Which share of Ge replaced by Zr brings the lattice parameter c of HfSi2Ge3N8 (Pm) to 8.11 Å? We accept anything within 0.03 Å. To find out, we run PBE in VASP. Nothing between the listed points is computed. The available settings are 0, 33.3, 66.7 and 100 %.

First try: 33.3 %. That gives 8.22 Å. The value is above the target. We do not yet know the direction, so the next run is at 100 %. That gives 8.66 Å. That step went the wrong way. So we go to the other side, to 0 %. It gives 8.11 Å. That result falls inside the tolerance. The search ends here, with three runs in total.